Screening crystals that contain lithium for a target shear modulus

The goal is to find, among 13 crystals that contain lithium, a crystal with a shear modulus of 32.11 GPa. A deviation of 1.00 GPa is accepted. The shear modulus of each candidate is computed separately with AM05 in SIESTA 5.4.2. The candidates and their volumes per atom, known from earlier calculations, are shown in the table below.

| candidate | structure | volume per atom (Å³) |
|---|---|---|
| LiLa3 | Cu3Au type | 32.2 |
| CsLiWO4 | F-43m | 21.5 |
| LiGa2Pd | Heusler | 14.2 |
| LiInSe | P4/mmm | 25.5 |
| LiAu | CsCl type | 14.4 |
| LiH | rock salt | 8.1 |
| LiAlSi | half-Heusler | 17.3 |
| LiAl | Fd-3m | 15.8 |
| CsLiMoO4 | F-43m | 21.4 |
| LiLaCdSb2 | Pmmm | 25.6 |
| Li2GeN2 | I4/mmm | 15.1 |
| Na3Li2Cl5 | C2/m | 20.6 |
| LiAg7 | Fm-3m | 16.6 |

The choice of candidates follows a trend seen in earlier results for crystals that contain lithium. In these, a larger volume per atom usually comes with a lower shear modulus.

The search begins with Na3Li2Cl5, which gives a shear modulus of 15.95 GPa.

The result falls short of the target. So we choose LiGa2Pd, whose volume per atom is smaller at 14.2 Å³. Its result is 31.69 GPa.

This crystal meets the requirement. The search ends after two runs.